Question: which of 10 crystals of space group P4/mmm has a Debye temperature of 441.83 K, within 10.00 K? We calculate the Debye temperature one candidate at a time, using PET-OMat-S in UPET.

Earlier calculations give the mean nearest-neighbour distance of each candidate. The table below lists them.

| candidate | mean nearest-neighbour distance (Å) |
|---|---|
| CaMgSn2 | 3.2950 |
| Al2RhMo | 2.6627 |
| La2ZnPt | 3.1983 |
| CoMo3 | 2.6710 |
| Ba2SeS | 3.2880 |
| ScAl2InN4 | 2.1568 |
| RuW | 2.7507 |
| In2CuSn | 2.9771 |
| Hg4TeSe2S | 2.7705 |
| NaLaPI | 3.0291 |

We pick candidates using earlier results for crystals of space group P4/mmm. In that group, a larger mean nearest-neighbour distance mostly means a lower Debye temperature. Candidate 1 is CoMo3. It gives 372.24 K. This is too low. So we pick a crystal with a smaller mean nearest-neighbour distance: Al2RhMo, at 2.6627 Å. It gives 420.76 K. Since the value is too low, we look for a smaller mean nearest-neighbour distance. ScAl2InN4 has 2.1568 Å. It gives 763.91 K. After three runs, the search ends without a match. The results point to a mean nearest-neighbour distance between 2.1568 Å and 2.6627 Å for the wanted crystal. No candidate left to try has a mean nearest-neighbour distance in that window. The nearest value came from Al2RhMo, with 420.76 K.